Looking through crystals of space group P6_3/mmc for the required band gap

I have 8 crystals of space group P6_3/mmc to choose from, and I want one with a band gap of 1.60 eV within 0.02 eV. I compute the band gap for one candidate at a time, with PBEsol0 in PySCF. For the structures I used geometries previously relaxed with PBE+D3(BJ). Here is the mean atomic mass of every candidate, known in advance.

| candidate | mean atomic mass (u) |
|---|---|
| GeC | 42 |
| SiC | 20 |
| MoSe2 | 85 |
| WSe2 | 114 |
| InS | 73 |
| InTe | 121 |
| InSe | 97 |
| WS2 | 83 |

For crystals of space group P6_3/mmc, the band gap is mostly smaller where the mean atomic mass is higher, according to earlier results. This guided my choice.

The first calculation, for InTe, gives 1.31 eV.

The value is below the target. I therefore chose MoSe2, with its lower mean atomic mass of 85 u, and got 1.88 eV.

A straight line through the last two results puts the target at a mean atomic mass of about 103 u. Of the remaining candidates, InSe comes nearest (97 u), and it gives 1.60 eV.

With this result, I have found the crystal I was looking for, after three runs.